# PtRu (WC type): finding the thickness of a film with (11-20) faces for a given density of states near the Fermi level

For PtRu (WC type), which thickness of a film with (11-20) faces gives a density of states near the Fermi level of 1.797 states/eV per atom, within 0.020 states/eV per atom? Each run is a PBEsol calculation in VASP 6.6.1. The calculations can be done at 4.1, 5.5, 6.9 and 8.2 Å and at no other setting.

A first calculation at 8.2 Å yields 1.420 states/eV per atom.

A value that is too low at an end setting leaves one direction open. The search takes that direction. 6.9 Å gives 1.513 states/eV per atom.

The step was in the right direction. It was too small. At 5.5 Å the value is 1.659 states/eV per atom.

Go further in the same direction. At 4.1 Å, the result is 1.796 states/eV per atom.

This lies within the tolerance. The search ends.